At which biaxial strain in the (0001) plane does the mean nearest-neighbour distance of Zn2CdHgTe4 (R3m) come to 2.6975 Å, to within 0.0009 Å? Calculations with Stillinger-Weber in LAMMPS are used to find out. Settings other than 0, +0.75, +1.5 and +2.25 % cannot be run.

At 0 %, the calculated value is 2.6893 Å.

So far the value is too low. It is known that stretching a crystal usually moves its atoms apart. The next setting is therefore +1.5 %, which gives 2.6992 Å.

The target lies between the results at 0 % and +1.5 %, so the next run is at +0.75 %, between them. It gives 2.6945 Å.

Settings +0.75 % and +1.5 % are adjacent among those available, and the target of 2.6975 Å lies between their results. Neither result is within the tolerance. The closest is that of +1.5 %, at 2.6992 Å. Linear interpolation between the two results reaches 2.6975 Å at about +1.23 %.

The following table lists all runs in chronological order.

```
strain (%)  mean nearest-neighbour distance (Å)
0                                        2.6893
1.5                                      2.6992
0.75                                     2.6945
```